At which biaxial strain in the (10-10) plane does the maximum zone-centre phonon frequency without LO shift of CuCSN (P6_3mc) reach 2173.7 cm⁻¹, within 1.0 cm⁻¹? Calculations with PBEsol in the unnamed plane-wave code answer this. At settings other than -1, -0.5, 0, +0.5 and +1 %, no runs can be done.

The search begins at 0 %, with a result of 2167.2 cm⁻¹. With the value below target and no direction yet known, a run at -0.5 % follows and yields 2173.5 cm⁻¹. The target of 2173.7 cm⁻¹ is met within the tolerance, and the search is complete after two runs.